Which of 10 crystals with the spinel structure has a volume per atom of 10.885 Å³, within 0.200 Å³? The volume per atom is calculated with LDA in Quantum ESPRESSO 7.5, one candidate at a time. Already known for every candidate is its mean atomic mass, given here.

| candidate | mean atomic mass (u) |
|---|---|
| MgGa2O4 | 32.5 |
| V2InO4 | 40.1 |
| CuRh2Te4 | 111.4 |
| Na2MoO4 | 29.4 |
| Co2CuS4 | 44.2 |
| V2GaO4 | 33.7 |
| MnCo2O4 | 33.8 |
| Mg2TiO4 | 22.9 |
| MgRh2O4 | 42.0 |
| V2AlO4 | 27.6 |

Earlier results for crystals with the spinel structure show that those with a higher mean atomic mass mostly have a larger volume per atom. This guides the choice. The first candidate is V2GaO4, and its volume per atom comes out as 9.586 Å³. Below target, so the search moves to a higher mean atomic mass: MgRh2O4 at 42.0 u gives 10.807 Å³. With a result matching 10.885 Å³, this crystal is the one looked for. It took two runs.